## Finding a crystal with a set maximum atomic spin moment among films that contain nickel

Which of 11 films that contain nickel had a maximum atomic spin moment of 0.750 μB, within 0.080 μB? We calculated one candidate after another with vdW-DF in SIESTA. Structural relaxation had been done separately, with PBEsol.

The density of states near the Fermi level of each candidate was known from earlier calculations:

```json
[
  {"candidate": "Fe3Ni(111)", "crystal structure": "Cu3Au type", "film": "4.0 Å", "DOS within 0.2 eV of the Fermi level (states/eV per atom)": 1.1},
  {"candidate": "CoNi6(100)", "crystal structure": "C2/m", "film": "9.9 Å", "DOS within 0.2 eV of the Fermi level (states/eV per atom)": 1.4},
  {"candidate": "Ni2Pd(001)", "crystal structure": "C2/c", "film": "8.4 Å", "DOS within 0.2 eV of the Fermi level (states/eV per atom)": 1.6},
  {"candidate": "Fe3Co2Ni(110)", "crystal structure": "P4/mmm", "film": "8.0 Å", "DOS within 0.2 eV of the Fermi level (states/eV per atom)": 0.7},
  {"candidate": "Al2FeNi3(110)", "crystal structure": "–", "film": "12 Å, Fe at the surface", "DOS within 0.2 eV of the Fermi level (states/eV per atom)": 0.7},
  {"candidate": "CoNiB(110)", "crystal structure": "Fmmm", "film": "7.1 Å", "DOS within 0.2 eV of the Fermi level (states/eV per atom)": 1.0},
  {"candidate": "FeNi(110)", "crystal structure": "P4/mmm", "film": "10.5 Å", "DOS within 0.2 eV of the Fermi level (states/eV per atom)": 0.9},
  {"candidate": "CoNi2(0001)", "crystal structure": "CdI2 type", "film": "12.0 Å", "DOS within 0.2 eV of the Fermi level (states/eV per atom)": 1.3},
  {"candidate": "CoNiRu(010)", "crystal structure": "P2_1/m", "film": "3.8 Å", "DOS within 0.2 eV of the Fermi level (states/eV per atom)": 1.7},
  {"candidate": "MnNi3(311)", "crystal structure": "Cu3Au type", "film": "6.3 Å", "DOS within 0.2 eV of the Fermi level (states/eV per atom)": 1.2},
  {"candidate": "AlFeNi2(110)", "crystal structure": "–", "film": "8 Å, Fe at the surface", "DOS within 0.2 eV of the Fermi level (states/eV per atom)": 0.9}
]
```

We relied on a trend seen earlier for films that contain nickel, where those with a higher density of states near the Fermi level mostly had a smaller maximum atomic spin moment.

1. The maximum atomic spin moment of Fe3Ni(111), the first candidate, was 2.687 μB.
2. Too high: the next choice was Ni2Pd(001), whose density of states near the Fermi level was higher at 1.6 states/eV per atom. The result was 0.776 μB.

That matched the target of 0.750 μB, so the search stopped after two runs.